# A target density among crystals that contain oxygen

The question is which of 11 crystals that contain oxygen has a density of 5.399 g/cm³. A tolerance of 0.200 g/cm³ is allowed. Each candidate is calculated one at a time with r2SCAN in the unnamed code. We already know the mean atomic mass of every candidate. The table lists these values.

| candidate | mean atomic mass (u) |
|---|---|
| SrCaHf2O6 (Amm2) | 58.1 |
| ZrHfGe2O8 (C222) | 45.2 |
| Sc2Si2O7 (C2/m) | 23.5 |
| HfO2 (Pca2_1) | 70.2 |
| LaLuIn2O6 (R32) | 64.0 |
| LaYO3 (P-6m2) | 55.2 |
| TiW2MoO8 (Cm) | 53.3 |
| Ir3SiO8 (Immm) | 61.1 |
| La2Hf2O7 (Fd-3m) | 67.9 |
| TiSiO4 (P2_1/c) | 23.3 |
| CuAg3O2 (R-3m) | 69.9 |

The choice rests on earlier results for crystals that contain oxygen. There, a higher mean atomic mass mostly comes with a higher density. The first calculation is for LaYO3. It yields 4.428 g/cm³. The result lies below the target. So we move to a higher mean atomic mass. LaLuIn2O6, with 64.0 u, gives 7.845 g/cm³. Draw a straight line through the last two points. It meets the target near a mean atomic mass of 57.7 u. SrCaHf2O6 is closest, at 58.1 u, and yields 6.933 g/cm³. Final step: no candidate qualifies. The results so far call for a mean atomic mass between 55.2 u and 58.1 u. The search rule points to the same range. None of the candidates not yet tried lies there. Of all three runs, the closest result was 4.428 g/cm³, for LaYO3.